### Pressure needed to reach a target lattice parameter a for Al7NiPt2Ru4 (P4mm)

At which pressure does the lattice parameter a of Al7NiPt2Ru4 (P4mm) reach 3.008 Å, within 0.003 Å? Calculations with PET-OMat-S in UPET 0.3.1 answer this. Sampling is restricted to 0, 4, 8 and 12 GPa, with nothing in between.

A first calculation at 0 GPa returns 3.047 Å. The value so far is too high. Since pressure usually shortens the lattice parameters, the next run moves to 4 GPa, which gives 3.026 Å. By a linear estimate, the target lies at about 7.4 GPa. Running at the nearest setting, 8 GPa, yields 3.006 Å. This falls within the tolerance, so the search for 3.008 Å ends with three runs.